**Screening crystals of space group Cmcm that contain fluorine for a given density**

We look for a density of 4.3 g/cm³, within 0.1 g/cm³, among 10 crystals of space group Cmcm that contain fluorine. Each candidate is calculated in turn with PBEsol in VASP 6.6.1.

For every candidate the mean atomic mass is known in advance. It is given in the table below.

```
candidate  mean atomic mass (u)
NdCN2F                       41
Sn2IF3                       70
NaCoF3                       28
NaBF4                        18
NaFeF3                       27
MgZnHF3                      25
NaPF4                        22
AgBF4                        32
MgHgHF3                      47
NaAsF4                       29
```

The choice is guided by a trend seen earlier for crystals of space group Cmcm that contain fluorine. Those with a higher mean atomic mass mostly show a higher density.

1. We start with NaPF4. Its density comes out as 2.3 g/cm³.
2. The result is too low. We move to a crystal with a higher mean atomic mass, MgHgHF3 (47 u), which gives 5.9 g/cm³.
3. The linear estimate from the last two results is a mean atomic mass of about 36 u. The closest remaining candidate is AgBF4 (32 u). It gives 4.0 g/cm³.
4. That is below the target, so the next candidate has a higher mean atomic mass: NdCN2F, at 41 u. It gives 5.5 g/cm³.

Summary after four runs: the wanted crystal should have a mean atomic mass somewhere between 32 u and 41 u, going by the results and the rule behind the search. The untried candidates all lie outside this range, so the search ends here. The closest value obtained was 4.0 g/cm³, for AgBF4.